The aim is to find the strain along [11-20] under uniaxial stress that brings the volume per atom of SiC (wurtzite) to 10.417 Å³, to within 0.009 Å³. Calculations use rev-vdW-DF2 in CP2K. Only the settings -2.25, -1.5, -0.75 and 0 % are available for runs.

At −1.5 %, the first result is 10.356 Å³. It is known that stretching a crystal usually gives it more volume. As the current value is too low, the search moves to 0 % and obtains 10.474 Å³. From a straight line through the two latest results, the target should lie near −0.72 %. The closest setting, −0.75 %, gives 10.416 Å³. Since this falls within the tolerance, no further run is needed.

All runs, in the sequence in which they were carried out, are collected here.

```
strain (%)  volume per atom (Å³)
−1.5                      10.356
0                         10.474
−0.75                     10.416
```